Here the task is to find, among 15 crystals that contain oxygen, a crystal with a density of 9.4 g/cm³, within 0.3 g/cm³. The density is calculated in the unnamed code with PBE, candidate by candidate. The mean atomic mass of each candidate is already known and is listed below.

```
candidate          mean atomic mass (u)
GdTaO2 (P4/mmm)                   92.55
Zn2SbO4 (I4/mmm)                  45.22
Cu3O2 (P6/mmm)                    44.53
Bi3O (P4/mmm)                    160.73
As2O (Immm)                       55.28
Na4AlO (P-3m1)                    22.49
Hg2Ru2O7 (Fd-3m)                  65.03
Ge2Bi2O (P-3m1)                  115.84
Mg2ZnCd9S6O6 (P1)                 58.92
La2Ta2O (P4/nmm)                 131.14
CdSb3O (P4/mmm)                   98.74
Na3OF (Pm-3m)                     20.79
Rb5AlO4 (P-43m)                   51.83
Y3NbO (P6/mmm)                    75.12
CdHg2O3 (C2)                      93.60
```

Since earlier results for crystals that contain oxygen mostly pair a higher mean atomic mass with a higher density, the candidates are chosen accordingly.

The search starts with Ge2Bi2O, which gives 6.3 g/cm³. Since the value is too low, Bi3O is chosen next for its higher mean atomic mass of 160.73 u. It yields 9.6 g/cm³. The value matches 9.4 g/cm³ within the tolerance, so this is the crystal sought.